The question here is at which biaxial strain in the (10-10) plane the strain normal to the plane of LiAg2H6 (P321) reaches 1.06 %, within 0.20 %. We answer it with PBEsol calculations in VASP 6.6.1. The available settings are limited to -3, -1.5, +1.5 and +3 %.

At -3 %, the first calculation yields 2.19 %. Our current value is too high, and a crystal that is stretched in a plane usually gets thinner across it. The search therefore moves to +1.5 %, which gives -0.99 %. The last two runs, joined by a straight line, put the target at roughly -1.4 %. At -1.5 %, the closest setting to that, the result is 1.06 %. This is close enough to the target, and no further runs are needed.